**Finding the pressure that gives GaAs (zinc blende) the mean nearest-neighbour distance we want**

At which pressure does GaAs (zinc blende) reach a mean nearest-neighbour distance of 2.378 Å, within 0.004 Å? I worked this out with PBEsol calculations in Quantum ESPRESSO. For the setting itself, the options are limited to 0, 2, 4 and 8 GPa.

The first run, at 0 GPa, gave 2.453 Å. With the current value too high, and given that pressure usually brings the atoms closer together, the sensible next step was 4 GPa. It produced 2.411 Å. Going by a straight line through the last two points, about 7.1 GPa should hit the target. The nearest setting, 8 GPa, gave 2.377 Å. With that, the target of 2.378 Å is met within the tolerance, and the search is done.

All of the runs above are collected here in the order I ran them.

| pressure (GPa) | mean nearest-neighbour distance (Å) |
|---|---|
| 0 | 2.453 |
| 4 | 2.411 |
| 8 | 2.377 |